Our question is this: which pressure brings the lattice parameter a of Al4GeC2 (R3m) to 3.2360 Å, to within 0.0020 Å? To find out, we run calculations with PET-OMat-S in UPET. One practical point before we go on: calculations can be done only at 0, 2, 4 and 8 GPa.

At 2 GPa, the first calculation gives 3.2245 Å. Our result is too low, so we need to move the setting. We know that pressure usually shortens the lattice parameters. That points us to 0 GPa, which gives 3.2373 Å. Good, that lies within the tolerance of the target value. The search ends here. Interpolating between the runs, the value would be exactly 3.2360 Å at about 0.20 GPa.